We want the lattice parameter c of HfTi3O8 (Immm) to be 6.711 Å, within 0.007 Å. The question is which share of Ti replaced by Sn gives this. Calculations with r2SCAN in GPAW answer it. The allowed settings are 0, 33.3, 66.7 and 100 %. We cannot run a calculation at any other setting.

We start at 0 %. The result is 6.621 Å.

The first run used a setting at one end of the range, and its value is too low. Only settings on one side remain. The next run uses 66.7 %. It gives 6.709 Å.

This meets the target of 6.711 Å within the tolerance. The search took two runs.